Which of these 12 crystals that contain tin has a maximum zone-centre phonon frequency without LO shift of 246.2 cm⁻¹, within 20.0 cm⁻¹? To answer that, the candidates were calculated one at a time with r2SCAN in the unnamed plane-wave code.

Earlier calculations give the mean nearest-neighbour distance for every candidate, listed here:

```json
[
  {"candidate": "Mg2GeSnSe6", "structure": "R3", "mean nearest-neighbour distance (Å)": 2.6047},
  {"candidate": "CoCuAgSn", "structure": "Pmmm", "mean nearest-neighbour distance (Å)": 2.6444},
  {"candidate": "Cu2HgSnTe4", "structure": "I-42m", "mean nearest-neighbour distance (Å)": 2.6435},
  {"candidate": "ZnCdSn2O4", "structure": "P4/mmm", "mean nearest-neighbour distance (Å)": 2.3846},
  {"candidate": "Sn2Se3S", "structure": "Fmm2", "mean nearest-neighbour distance (Å)": 2.5681},
  {"candidate": "Ba4Zr3SnO12", "structure": "P4/mmm", "mean nearest-neighbour distance (Å)": 2.2574},
  {"candidate": "CoAuSn", "structure": "I4/mmm", "mean nearest-neighbour distance (Å)": 2.6552},
  {"candidate": "Ti3Sn", "structure": "Cu3Au type", "mean nearest-neighbour distance (Å)": 2.9369},
  {"candidate": "Th2Sn", "structure": "I4/mcm", "mean nearest-neighbour distance (Å)": 3.2590},
  {"candidate": "SiGe4Sn", "structure": "P3m1", "mean nearest-neighbour distance (Å)": 2.4616},
  {"candidate": "ZrSnO4", "structure": "P2_1/c", "mean nearest-neighbour distance (Å)": 2.0669},
  {"candidate": "KLaSn2O6", "structure": "P4/mmm", "mean nearest-neighbour distance (Å)": 2.1832}
]
```

For crystals that contain tin, earlier results suggest a trend: the mean nearest-neighbour distance and the maximum zone-centre phonon frequency without LO shift tend to move in opposite directions, so those with a larger mean nearest-neighbour distance mostly have a lower maximum zone-centre phonon frequency without LO shift. This guides which one to pick.

Starting with Th2Sn, the calculated maximum zone-centre phonon frequency without LO shift is 159.3 cm⁻¹. The result is below the target. I therefore moved to a crystal with a smaller mean nearest-neighbour distance, namely Ti3Sn (2.9369 Å), which gives 249.3 cm⁻¹. That is close enough to 246.2 cm⁻¹, so the search stops with this crystal.